For AlGaIn4Sb2As4 (P3m1), the strain along [1-100] under uniaxial stress that gives a volume per atom of 28.195 Å³, within 0.010 Å³, is sought with PBEsol calculations in VASP. Runs can be made at -2.4, -1.6, -0.8 and 0 % and at no other settings.

Run one: 0 %, with 28.483 Å³. Because stretching a crystal usually gives it more volume, a value that is too high points to -0.8 %. That setting gives 28.398 Å³.

The last two runs, joined by a straight line, point to about -2.71 %. -2.4 % is the closest available and gives 28.188 Å³. That meets the target of 28.195 Å³ within tolerance. The search stops here, after three runs.

Run log, in the order the calculations were made:

| strain (%) | volume per atom (Å³) |
|---|---|
| 0 | 28.483 |
| -0.8 | 28.398 |
| -2.4 | 28.188 |